The aim is to establish, by PBE calculations in CP2K, the biaxial strain in the (001) plane at which the density of TiW (CsCl type) equals 12.05 g/cm³ to within 0.01 g/cm³. Runs are limited to -1, -0.5, 0, +0.5 and +1 %, and no intermediate settings are available.

At 0 % the result is 12.01 g/cm³.

The value so far is too low. Since stretching a crystal usually lowers its density, the next setting is -1 %, on the side this indicates. It gives 12.08 g/cm³.

A straight line through the last two runs suggests -0.57 %. The nearest setting that can be used is -0.5 %, giving 12.05 g/cm³.

This meets the target of 12.05 g/cm³ within tolerance. The search is complete after three runs.